The volume per atom is to be 8.63 Å³, within 0.20 Å³, for one of 12 crystals of space group C2. Candidates are calculated singly with PBEsol, using ABINIT.

Each candidate's mean atomic mass is already available and is listed here.

\begin{tabular}{lr}
\hline
candidate & mean atomic mass (u) \\
\hline
SiC2O6 & 16.5 \\
B3BiO6 & 33.7 \\
Si2GeO6 & 25.0 \\
KLiTaNbO6 & 41.6 \\
LiV2BiO7 & 39.1 \\
V2CuBiO7 & 44.2 \\
ScInSi2O7 & 29.8 \\
TaNb3P4 & 72.9 \\
ScAlSi2O7 & 21.8 \\
B3SbO6 & 25.0 \\
NaLi3Al4O8 & 17.5 \\
K2GeSnO4 & 41.7 \\
\hline
\end{tabular}

For crystals of space group C2, earlier results show the volume per atom is mostly larger where the mean atomic mass is higher. That points the way.

The first candidate is TaNb3P4. Its volume per atom comes out at 15.53 Å³. The value is too high. Moving to a lower mean atomic mass, Si2GeO6 (25.0 u) gives 13.03 Å³. Since the value exceeds the target, we choose a lower mean atomic mass: SiC2O6 (16.5 u), which gives 8.55 Å³. We have found the crystal matching 8.63 Å³, after three runs.